Selection of crystals that contain titanium by elastic constant C11

The search seeks, among 11 crystals that contain titanium, one with an elastic constant C11 of 240.65 GPa to within 10.00 GPa, calculating each candidate in turn with PET-MAD-S 1.6 in UPET. The formation energy of each candidate, known from earlier calculations, is listed below.

```
candidate               formation energy (eV/atom)
ScTiN2 (R-3m)                              -2.1226
TiNbAlC (P6_3mc)                           -0.7479
TiAlRuW (F-43m)                            -0.1588
Ti3Cu2W (P4/mmm)                           -0.0387
TiTl2As2S6 (P-3)                           -0.6923
Ti2MoN3 (P-3m1)                            -1.4106
ZrTiC2 (I4_1/amd)                          -0.9749
Cs2TiAg2Te4 (P4_2/mcm)                     -0.9006
TiP (rock salt)                            -1.2236
Ti3Ta3Al2C4 (P-3m1)                        -0.8286
TiVC2 (P-4m2)                              -0.2411
```

Earlier results for crystals that contain titanium show that those with a higher formation energy mostly have a lower elastic constant C11, which guides the choice of candidates.

For Ti3Ta3Al2C4, the first candidate, the elastic constant C11 comes out as 315.45 GPa. The value is too high. TiNbAlC is calculated next, because its formation energy of -0.7479 eV/atom is higher. The result is 309.53 GPa. Too high, so the search turns to a higher formation energy, choosing TiVC2 (-0.2411 eV/atom), which gives 306.65 GPa. To lower the result, Ti3Cu2W, with a higher formation energy of -0.0387 eV/atom, is calculated next: 164.67 GPa. From the last two results, a linear estimate gives a formation energy of about -0.1470 eV/atom. The closest candidate left is TiAlRuW (-0.1588 eV/atom), which gives 183.04 GPa. No untried candidate has a formation energy between -0.2411 eV/atom and -0.1588 eV/atom, the interval in which the sought crystal is expected to lie according to the results so far and the rule guiding the search. The search therefore closed with TiAlRuW as the closest case, at 183.04 GPa.